The aim is to find the biaxial strain in the (001) plane at which Zr2HfTaMo2 (Imm2) has an in-plane stress of -5.56 GPa, within 0.50 GPa. Each run is a SevenNet-l3i5 calculation in SevenNet. The available settings are -3, -1.5, +1.5 and +3 %, and no others can be run.

The search starts at -1.5 %. The result is -2.78 GPa. The current result is too high, and more stretching needs more tensile stress. The search therefore continues with -3 %, which gives -5.86 GPa. This result is close enough to the target, so no further run is needed.